The question addressed here is which biaxial strain in the (001) plane gives Si3GeC4 (Cm) an in-plane stress of -3.6 GPa, to within 0.7 GPa. Runs are carried out with PBE in VASP. The set of permitted settings is limited to -2, -1, +1 and +2 %, and any run must use one of these.

At -2 %, the starting point, the result is -7.2 GPa. The value so far is too low. Since more stretching needs more tensile stress, the next setting lies on the side this indicates, and +1 % gives 3.2 GPa.

The last two points, joined by a straight line, meet the target at around -1.0 %. Taking the nearest available setting, -1 %, the result is -3.5 GPa. The result is within tolerance, which concludes the search.